# Band gap across sheets that contain zirconium: search for a target value

Which of 8 sheets that contain zirconium has a band gap of 3.24 eV, within 0.06 eV? The band gap is calculated with PBEsol in Quantum ESPRESSO, one candidate at a time. Earlier calculations give the mean nearest-neighbour distance of each candidate:

```
candidate,mean nearest-neighbour distance (Å)
ZrF2,2.2358
Zr2TiVSe8,2.5494
ZrMo2O8,1.7814
Zr3HfS12,2.3335
ZrTiSeSO4,1.9666
ZrHf3S12,2.3309
ZrPbSe2S2,2.5975
ZrCl,2.6059
```

For sheets that contain zirconium, a larger mean nearest-neighbour distance has mostly gone with a smaller band gap in earlier results. The choice is guided by that. With ZrF2 as the starting point, the result is 1.58 eV. That is too low, so a crystal with a smaller mean nearest-neighbour distance is next: ZrMo2O8, whose mean nearest-neighbour distance is 1.7814 Å. It gives 3.28 eV. That matches the target of 3.24 eV, so this is the crystal the search was looking for. Total: two runs.